**Target volume per atom of TaNbCN (P3m1): scan over pressure**

The question was at which pressure the volume per atom of TaNbCN (P3m1) would come to 10.548 Å³, with a tolerance of 0.010 Å³. Calculations with SCAN in VASP were used to answer it. Runs were limited to 0, 2.5, 5 and 7.5 GPa, and the answer was sought among these settings only.

A first run was made at 0 GPa. It gave 10.780 Å³. The next setting followed from physics: pressure lowers the volume per atom. As the value was too high, we ran 2.5 GPa, which gave 10.699 Å³. From the last two runs, a linear estimate placed the target near 7.2 GPa. We used the closest available setting, 7.5 GPa, and obtained 10.550 Å³. This met the requirement, and no further runs were made.